### CdO (CsCl type): setting the Fermi velocity by pressure

For CdO (CsCl type), the question is which pressure gives a Fermi velocity of 1.442 ×10⁵ m/s, to within 0.005 ×10⁵ m/s. It is answered with r2SCAN-L calculations in VASP 6.6.1. Only the following settings can be calculated: 0, 3, 6 and 12 GPa.

The first run, at 0 GPa, gives 1.394 ×10⁵ m/s. Because the opening run sat at an extreme of the range and fell short, the search can move in one direction only. 6 GPa is next and yields 1.445 ×10⁵ m/s. That meets the target of 1.442 ×10⁵ m/s within the tolerance, and the search stops after two runs. By interpolation between the runs, the setting for exactly 1.442 ×10⁵ m/s is about 5.65 GPa.